**Setting biaxial strain in the (010) plane to reach a given volume per atom in ZrTi3O8 (C222)**

Target: volume per atom of ZrTi3O8 (C222) at 12.542 Å³ ± 0.020 Å³. Variable: biaxial strain in the (010) plane. Method PBE, program VASP. Runs are available only at -1.5, 0, +1.5 and +3 %.

Start at 0 %. Result: 12.422 Å³. +3 % was chosen next because stretching a crystal usually gives it more volume and the value so far is too low. It gives 12.677 Å³. A line through the last two results gives about +1.4 %. Nearest setting is +1.5 %, result 12.537 Å³. This is within the tolerance around the target of 12.542 Å³, so the search ends here after three runs.